## YSc2N3 (C2/m): solving for the biaxial strain in the (100) plane at a wanted mean nearest-neighbour distance

Target: mean nearest-neighbour distance of YSc2N3 (C2/m) equal to 2.3005 Å within 0.0009 Å, varying biaxial strain in the (100) plane. Method PET-OMat-S, code UPET. Only -0.5, 0, +0.5 and +1 % can be run, and nothing in between.

First run, at 0 %: 2.2939 Å.

The value so far is too low. Since stretching a crystal usually moves its atoms apart, the next setting to try is +0.5 %, which gives 2.3000 Å. This meets the target within the tolerance. Total: two runs.